At which thickness of a film with (100) faces does the density of states near the Fermi level of Ti2AlCo4Ag (Cmmm) come to 0.62 states/eV per atom, within 0.01 states/eV per atom? Calculations with PBEsol, run in GPAW, are used to find out. The settings open to calculation are limited to 6, 9.1, 12.1 and 15.1 Å.

At 9.1 Å, the first calculation gives 0.66 states/eV per atom. This lies above the target. To establish the direction, a second run is carried out at 12.1 Å, which gives 0.62 states/eV per atom. That is close enough to the target of 0.62 states/eV per atom, and the search stops after two runs.